At which volume per atom does PbSe (rock salt) have a pressure of 0.1 GPa? A deviation of up to 0.2 GPa is accepted. The search uses BLYP+D3(BJ) calculations run in VASP 6.6.1. Calculations can be performed at 28.007, 28.591, 28.713, 28.873, 29.173, 29.756 and 30.34 Å³ and at no other setting.

A first run at 29.756 Å³ gives -0.8 GPa. The last result was too low. It follows from physics that a smaller volume means a higher pressure. The search accordingly proceeds to 28.713 Å³. The run gives 1.0 GPa. The last two results define a straight line. It meets the target near 29.23 Å³. The next run is at 29.173 Å³, the nearest available setting, and gives 0.2 GPa. The target of 0.1 GPa is met within the tolerance. The search stops here.